The task is to determine the pressure that brings the net spin moment per atom of VCrSe4 (Imma) to 0.536 μB, allowing a deviation of 0.001 μB. Each run is a PBE calculation in the unnamed plane-wave code. Consider only 0, 0.5, 1 and 2 GPa, since runs at any other setting are not possible here.

The run at 0.5 GPa returns 0.533 μB. This is too low. One run does not show which direction raises the value, so a second run is made at 2 GPa. It gives 0.354 μB. Wrong direction. We try 0 GPa instead, which gives 0.536 μB. The value is accepted. In total, three runs were made.